For ZrHfCN (Pm), the question is at which strain along [010] under uniaxial stress the density reaches 10.084 g/cm³, within 0.009 g/cm³. Calculations with PBEsol in Quantum ESPRESSO answer it one run at a time. Only the following settings can be computed: -1, 0, +1 and +2 %.

The first run, at 0 %, gives 10.194 g/cm³.

The value so far is too high. Since stretching a crystal usually lowers its density, the next setting to try is +2 %, on the side this points to. It gives 10.079 g/cm³. This result is within the tolerance, which brings the search to an end.